Search among crystals of space group P-4m2 for a target minimum direct gap

One candidate at a time, the minimum direct gap of 10 crystals of space group P-4m2 is calculated with r2SCAN+D3(BJ) in GPAW until one comes to 4.839 eV, within 0.050 eV. Earlier calculations give the mean nearest-neighbour distance of each candidate:

| candidate | mean nearest-neighbour distance (Å) |
|---|---|
| In2AsP | 2.5734 |
| GaAlAs2 | 2.4470 |
| Ga2AsP | 2.3921 |
| Cd2SeS | 2.5734 |
| Ga3CuP2Te2 | 2.4400 |
| HgIBr | 2.7483 |
| Ga2SbAs | 2.5178 |
| ZnCdTe2 | 2.6831 |
| Al2AsP | 2.3936 |
| MgZnCl4 | 2.3071 |

In earlier results for crystals of space group P-4m2, the minimum direct gap is mostly smaller when the mean nearest-neighbour distance is larger. This is used to choose the next candidate.

1. For Cd2SeS, the first candidate, the minimum direct gap comes out as 1.239 eV.
2. The value is below the target, so MgZnCl4 comes next. Its mean nearest-neighbour distance, 2.3071 Å, is smaller, and its result is 4.839 eV.

This is the crystal sought, and the search ends.